We search 10 crystals of three elements for one with a band gap of 4.7 eV (to within 0.2 eV), calculating candidates one by one with HSE06@PBE in GPAW 26.7.0. The crystal structures were relaxed beforehand with r2SCAN. The table below gives the known mean atomic mass of every candidate.

```
candidate  structure  mean atomic mass (u)
Zn7HgTe8          Pm                 104.9
GaAgO2          R-3m                  52.4
LuOF            R-3m                  70.0
Y2HfO5          Cmcm                  54.5
Y12SiO20         I23                  42.9
Cs2PbCl6       Fm-3m                  76.2
Sn2SO5          C2/m                  43.7
ZnSnO3           R3c                  46.4
ZnSiO3          R-3c                  28.3
Ag3BiS3          R3c                  89.8
```

For crystals of three elements, earlier results suggest that the band gap is mostly smaller where the mean atomic mass is higher, and the search follows this trend.

Ag3BiS3 comes first, and its band gap is 1.6 eV. The value is too low, and GaAgO2, having a lower mean atomic mass of 52.4 u, is therefore examined. It gives 1.9 eV. Since the value falls short, we try Y12SiO20, whose mean atomic mass is lower at 42.9 u. It gives 4.8 eV. With this result the crystal meets the target of 4.7 eV, and we stop after three runs.